Selecting from crystals of space group Pm-3n by linear thermal expansion coefficient at 300 K

The candidates are 12 crystals of space group Pm-3n. The goal is a linear thermal expansion coefficient at 300 K of 6.74 ×10⁻⁶/K, within 0.20 ×10⁻⁶/K. Each candidate is calculated separately with PET-OMAD-S in UPET 0.3.1.

Earlier calculations give the shear modulus for every candidate. They are listed below.

```
candidate  shear modulus (GPa)
V3Ir                       111
Zr3Au                       60
Ti3Hg                       73
V3Ge                        70
Ti3Pt                       74
W3Si                       129
Mo3Ge                      122
AlMo3                      133
V3Au                        70
Nb3Sb                       83
V3Sn                        42
V3Si                        86
```

Earlier results cover crystals of space group Pm-3n. They show that a higher shear modulus mostly comes with a smaller linear thermal expansion coefficient at 300 K. The workflow uses this to pick candidates.

The first candidate is Nb3Sb. Its linear thermal expansion coefficient at 300 K comes out as 8.02 ×10⁻⁶/K. This result is too high. The next candidate therefore has a higher shear modulus. It is V3Ir, with a shear modulus of 111 GPa. Its result is 6.70 ×10⁻⁶/K. The target of 6.74 ×10⁻⁶/K is met by this crystal. The search stops after two runs.